Finding the biaxial strain in the (0001) plane at which MgZn5Te2S4 (P3m1) attains a target mean nearest-neighbour distance

I searched for the biaxial strain in the (0001) plane at which the calculated mean nearest-neighbour distance of MgZn5Te2S4 (P3m1) equals 2.4061 Å within 0.0008 Å. All runs used PET-OMAD-S in UPET. Only a fixed set of settings could be run, namely 0, +1.5, +3 and +4.5 %.

I began at 0 %, which gave 2.3997 Å. It is known that stretching a crystal usually moves its atoms apart. Because the current value was too low, this pointed to +1.5 % as the next setting, and the run there gave 2.4046 Å.

Since the value moved toward the target but fell short, I went further, to +3 %, and obtained 2.4087 Å. The search ended without a match. The target of 2.4061 Å falls between the results for the neighbouring settings +1.5 % and +3 %, but both lie outside the tolerance. I report +1.5 % as the closest, at 2.4046 Å, and linear interpolation places the target near +2.0 %.